We want a crystal among 10 crystals of space group Cmmm whose mean nearest-neighbour distance is 2.5828 Å to within 0.0300 Å. Each candidate is calculated separately with PBE in the unnamed plane-wave code. Known values of mean atomic mass for all candidates:

| candidate | mean atomic mass (u) |
|---|---|
| NbOsO4 | 57.86 |
| Ge3PbO8 | 46.09 |
| Sn3PbO8 | 57.61 |
| Si3PbO8 | 34.95 |
| HfSnO4 | 60.20 |
| InPO4 | 34.96 |
| NbRuO4 | 43.00 |
| InCuF4 | 42.39 |
| Cs2Rb3KBr6 | 86.73 |
| Ba2YZn4O8 | 50.21 |

Earlier results for crystals of space group Cmmm show that those with a higher mean atomic mass mostly have a larger mean nearest-neighbour distance. This guides the choice.

1. The first candidate is NbRuO4, with a mean nearest-neighbour distance of 2.0144 Å.
2. Since the value falls short of the target, we pick HfSnO4, with a higher mean atomic mass of 60.20 u. Its result is 2.0958 Å.
3. The last result is below the target, so Cs2Rb3KBr6 follows, whose mean atomic mass of 86.73 u is higher. It yields 3.6274 Å.

No untried candidate has a mean atomic mass between 60.20 u and 86.73 u, which is where the results and the search rule place the wanted crystal. The search therefore stops here. Of all results, the one for HfSnO4 came closest, with 2.0958 Å.